**Searching over the pressure for a target mean nearest-neighbour distance in CuIrMo2 (Pmm2)**

For CuIrMo2 (Pmm2), which pressure gives a mean nearest-neighbour distance of 2.6379 Å, to within 0.0010 Å? Calculations with LDA, run in SIESTA, will tell us. The set of available settings is limited to 0, 2, 4, 6 and 8 GPa.

At 0 GPa, the first calculation gives 2.6593 Å. At this stage the value is too high. We know that pressure usually brings the atoms closer together, so we move to 4 GPa and obtain 2.6483 Å. A linear estimate from the last two runs puts the target at about 7.8 GPa. The nearest setting we can use is 8 GPa, giving 2.6377 Å. This is within the tolerance, so the search stops here.